**Tuning the maximum zone-centre vibration frequency of Li3Bi (I4/mmm) by share of Bi replaced by Sb**

For Li3Bi (I4/mmm), the share of Bi replaced by Sb is varied until the maximum zone-centre vibration frequency comes to 391.5 cm⁻¹ within 1.0 cm⁻¹. Method: r2SCAN, program: the unnamed code. Only the settings 0, 33.3, 66.7 and 100 % are available for calculation.

Run 1, at 0 %: 382.6 cm⁻¹. The first run was made at an end of the available range and gave a value that was too low, so only settings on one side remain. 66.7 % was run next and gave 400.4 cm⁻¹. The last two runs, joined by a straight line, put the target near 33 %. At 33.3 %, the nearest available setting, 392.2 cm⁻¹ is obtained. The value is within the tolerance, and the search was stopped here, after three runs.